The search is among 10 films with (001) faces. The target is an ionisation energy of 5.0 eV, within 0.1 eV. Calculations are made singly, with PBEsol in the unnamed plane-wave code. Earlier calculations give the following values of mean nearest-neighbour distance for the candidates.

```json
[
  {"candidate": "TaGaO4(001)", "crystal structure": "P2/c", "film": "5.0 Å", "mean nearest-neighbour distance (Å)": 1.859},
  {"candidate": "PbTe(001)", "crystal structure": "rock salt", "film": "19.3 Å", "mean nearest-neighbour distance (Å)": 3.095},
  {"candidate": "Al2Ga2GeO8(001)", "crystal structure": "C2/m", "film": "22.9 Å", "mean nearest-neighbour distance (Å)": 1.831},
  {"candidate": "Ag2SeO4(001)", "crystal structure": "Fddd", "film": "6.3 Å", "mean nearest-neighbour distance (Å)": 1.856},
  {"candidate": "HfTiO4(001)", "crystal structure": "C2/m", "film": "21.6 Å", "mean nearest-neighbour distance (Å)": 1.927},
  {"candidate": "AlN(001)", "crystal structure": "rock salt", "film": "4.0 Å", "mean nearest-neighbour distance (Å)": 2.025},
  {"candidate": "RuP4(001)", "crystal structure": "P-1", "film": "11.6 Å", "mean nearest-neighbour distance (Å)": 2.214},
  {"candidate": "TaInO4(001)", "crystal structure": "P2/c", "film": "10.3 Å", "mean nearest-neighbour distance (Å)": 1.937},
  {"candidate": "LaScO3(001)", "crystal structure": "Pnma", "film": "8.5 Å", "mean nearest-neighbour distance (Å)": 2.107},
  {"candidate": "Sr2NF(001)", "crystal structure": "–", "film": "13 Å, F at the surface", "mean nearest-neighbour distance (Å)": 2.535}
]
```

The choice is guided by earlier results for films with (001) faces. In these, a larger mean nearest-neighbour distance mostly went with a lower ionisation energy. The first choice is Sr2NF(001), with a result of 2.6 eV. Too low a value is found. Next comes Al2Ga2GeO8(001), whose mean nearest-neighbour distance is smaller, at 1.831 Å. The result is 6.8 eV. By a linear estimate, a mean nearest-neighbour distance of about 2.133 Å is needed. The closest remaining candidate is LaScO3(001) (2.107 Å). The result is 5.7 eV. From a straight line through the last two results, about 2.283 Å is expected for the mean nearest-neighbour distance. RuP4(001) is nearest among those left, with 2.214 Å. It gives 5.0 eV. This crystal is accordingly the one looked for, and no further crystals are examined.